# Finding the biaxial strain in its plane at which ZrTeSe (single layer) reaches a target mean nearest-neighbour distance

This section asks which biaxial strain in its plane gives ZrTeSe (single layer) a mean nearest-neighbour distance of 2.752 Å, within 0.001 Å, and answers it with PET-OMAD-S calculations in UPET. Calculations can be done at -2, -1, 0, +1 and +2 % and at no other setting.

The first run, at 0 %, gives 2.741 Å. It is known that stretching a crystal usually moves its atoms apart. With the current value too low, the search continues at +1 %, which yields 2.747 Å. The last two runs, joined by a straight line, point to about +1.8 %. At +2 %, the nearest setting available, the result is 2.753 Å. This is within the tolerance, and the search ends.

The runs discussed so far appear in the table below, in chronological order.

| strain (%) | mean nearest-neighbour distance (Å) |
|---|---|
| 0 | 2.741 |
| 1 | 2.747 |
| 2 | 2.753 |